Calculations with PBEsol in VASP were performed for one candidate at a time, in order to identify among 11 crystals that contain oxygen one whose volume per atom is 16.2 Å³, within 0.2 Å³. The mean atomic mass of each candidate is already known and is listed below.

```
candidate,mean atomic mass (u)
BaHf3O6 (P4/mmm),76.88
CaLi2PbO4 (I-42m),40.64
SrCaZrRuO6 (Pmmm),41.60
TiNbSiGeO8 (I-4m2),30.79
Hg3PClO4 (P2_13),81.35
NaTi2BiO6 (Fm-3m),42.37
ZrHfGe2O8 (P-1),45.25
Cd2Hg2TeO3 (P4/mmm),100.20
MgZnCd2O4 (Cmc2_1),47.31
Co3SnO4 (P3m1),44.94
ScTi2AgO6 (I-42m),34.46
```

The selection was guided by earlier results for crystals that contain oxygen, in which a higher mean atomic mass is mostly accompanied by a larger volume per atom.

The calculation for MgZnCd2O4, taken first, gave 13.9 Å³. This result is too low, so a candidate with a higher mean atomic mass was taken next: BaHf3O6, with a mean atomic mass of 76.88 u. It gave 13.5 Å³. The result for BaHf3O6 moved away from the target, contrary to the rule of thumb, so the mean atomic mass does not alone determine the outcome. The search was continued. As the value fell short of the target, Cd2Hg2TeO3, whose mean atomic mass is higher at 100.20 u, was calculated next and gave 18.1 Å³. This result is too high, so a candidate with a lower mean atomic mass was taken next: Hg3PClO4, with a mean atomic mass of 81.35 u. It gave 16.1 Å³. This crystal was therefore identified as the one sought, after four runs.